Target: a mean nearest-neighbour distance of 2.497 Å ± 0.007 Å for TiPtGe (half-Heusler). Runs with r2SCAN in the unnamed code vary the share of Pt replaced by Ni until the target is met. Runs are possible only at 0, 25, 50, 75 and 100 %.

At 50 %, the first result is 2.476 Å.

The result falls short of the target. With one run the direction is unknown, so the next run uses 25 %, which gives 2.494 Å.

With this result inside the tolerance, the search ends. It takes two runs in all.